## Finding the biaxial strain in the (010) plane at which Si6GeSn (Cm) reaches a target mean nearest-neighbour distance

For Si6GeSn (Cm), the aim is to find the biaxial strain in the (010) plane at which the mean nearest-neighbour distance comes to 2.407 Å, within 0.002 Å, using PET-MAD-S 1.6 calculations in UPET. Within this work, runs are possible at -0.8, 0, +0.8 and +1.6 % and at no other settings.

A first run is made at 0 % and gives 2.388 Å. It is known that stretching a crystal usually moves its atoms apart. With the present value too low, the next run therefore uses +1.6 %, which yields 2.407 Å. This is within the tolerance, so the search ends here.